At which biaxial strain in the (001) plane does the volume per atom of MnFeNi3Pd3 (P-4m2) hit 12.411 Å³, within 0.030 Å³? We find out by running PBEsol calculations in VASP. Keep in mind that the calculations can only be done at -4.5, -3, -1.5 and 0 %.

At 0 %, the first result is 12.509 Å³. So far the result is too high. We know that stretching a crystal usually gives it more volume, so that points to −3 % as the next setting. It gives 12.171 Å³. A linear estimate from the last two points puts the target near −0.9 %, so we run the closest setting, −1.5 %, and get 12.344 Å³. This one does not converge on a setting. The target, 12.411 Å³, lies between what −1.5 % and 0 % give, and both are outside the tolerance. −1.5 % comes closest with 12.344 Å³. Linear interpolation suggests about −0.9 % would hit it.